**KBr (rock salt) and pressure: a step-by-step search for a wanted effective hole mass**

This search asks which pressure gives KBr (rock salt) an effective hole mass of 1.31 mₑ, with a tolerance of 0.01 mₑ. The answer comes from a series of calculations with r2SCAN in VASP. Only 0, 1, 2 and 3 GPa are available as settings for the runs, and any answer must be chosen from among them.

To get started, we calculate at 0 GPa and obtain 1.40 mₑ. Since the first run sat at the edge of the available settings and its value was too high, all remaining candidates lie on one side. Of these, 1 GPa comes next, and it gives 1.31 mₑ. The result lies within the tolerance, which means the search is finished. Reaching 1.31 mₑ took two runs.